### Using the strain along [010] under uniaxial stress to reach a given mean nearest-neighbour distance for Si2PbC3 (Imm2)

We look for the strain along [010] under uniaxial stress that brings the mean nearest-neighbour distance of Si2PbC3 (Imm2) to 1.9458 Å, with a tolerance of 0.0008 Å, using PET-MAD-S 1.6+D3(BJ) calculations in UPET. Calculations can only be run at the following settings: 0, +0.8, +1.6 and +2.4 %.

We start at 0 %, which gives 1.9349 Å. At this stage the value is too low. We know that stretching a crystal usually moves its atoms apart, so we move to +1.6 % and obtain 1.9459 Å. This result is close enough to the target, so no further runs are needed.